### The surface energy of films with (11-20) faces that contain tin and the search for a target value

Which of 12 films with (11-20) faces that contain tin has a surface energy of 0.98 J/m², within 0.04 J/m²? The surface energy is calculated with SevenNet-0 in SevenNet 0.13.0, one candidate at a time.

Earlier calculations give the mean nearest-neighbour distance of each candidate, as listed below.

```
candidate           crystal structure   film  mean nearest-neighbour distance (Å)
IrSn(11-20)                 NiAs type  6.1 Å                                 2.68
Sn2Pb3Se3S2(11-20)               R-3m  8.6 Å                                 2.76
NiSnSb2(11-20)                    R3m  6.3 Å                                 2.62
SiSnC(11-20)                     P3m1  3.6 Å                                 2.06
MgSnSb2(11-20)                    R3m  6.9 Å                                 2.80
Si2GeSnC2(11-20)                 P3m1  3.5 Å                                 1.96
Sn5Se3S2(11-20)                  R-3m  4.2 Å                                 2.72
CuAuSn2(11-20)                  P-3m1  4.2 Å                                 2.63
MnCoSn(11-20)                P6_3/mmc  4.3 Å                                 2.52
HgSnCO(11-20)                     R3m  3.6 Å                                 2.06
SnPb4Se3S2(11-20)                R-3m  6.5 Å                                 2.78
Ni3CuSn2(11-20)                 P-6m2  8.6 Å                                 2.52
```

The choice rests on earlier results for films with (11-20) faces that contain tin, in which a larger mean nearest-neighbour distance mostly comes with a lower surface energy.

First up is MgSnSb2(11-20), with a result of 0.34 J/m². That lies below the target. Choosing a smaller mean nearest-neighbour distance leads to MnCoSn(11-20), at 2.52 Å, which gives 0.97 J/m². This crystal is the one that was looked for, so the search ends here.